The question was which strain along [110] under uniaxial stress brings the density of LaMn2Si2 (I4/mmm) to 5.886 g/cm³, give or take 0.006 g/cm³. I answered it with PBE runs in VASP. The calculations can only be done at 0, +1.5, +3 and +4.5 %, so those are the values to pick from.

The starting point was 0 %, which gave 5.924 g/cm³. So far the value is too high. Since stretching a crystal usually lowers its density, the next setting should be +3 %. It gives 5.840 g/cm³.

Drawing a straight line through the last two points gives about +1.4 %. The closest I could run was +1.5 %, which gave 5.883 g/cm³. This lies within the tolerance of the target. The search took three runs.